## A target Debye temperature among crystals of space group P-6m2 that contain molybdenum

The task: find, among 10 crystals of space group P-6m2 that contain molybdenum, a crystal whose Debye temperature is 363.54 K within 10.00 K. We run SevenNet-0 in SevenNet, one candidate at a time. Earlier calculations provide the mean nearest-neighbour distance for every candidate, listed in the following table.

| candidate | mean nearest-neighbour distance (Å) |
|---|---|
| NbNi6Mo | 2.532 |
| Nb3MoN4 | 2.196 |
| TaPt6Mo | 2.780 |
| Zr3MoN4 | 2.262 |
| Hf3MoN4 | 2.229 |
| W3Mo2C5 | 2.196 |
| TaRh6Mo | 2.721 |
| TiMo2CN2 | 2.177 |
| VMo2N3 | 2.133 |
| NbIr6Mo | 2.724 |

The choice follows a trend seen for crystals of space group P-6m2 that contain molybdenum. Earlier results show that a larger mean nearest-neighbour distance mostly comes with a lower Debye temperature.

Starting with Nb3MoN4, we get 433.14 K.

Too high, which points to a larger mean nearest-neighbour distance. Zr3MoN4, at 2.262 Å, gives 475.51 K.

That run for Zr3MoN4 moved away from the target. Mean nearest-neighbour distance does not settle it by itself, and we carry on. Since that is too high, we choose NbNi6Mo, with a larger mean nearest-neighbour distance of 2.532 Å, and obtain 360.71 K.

So this crystal is the one we were looking for.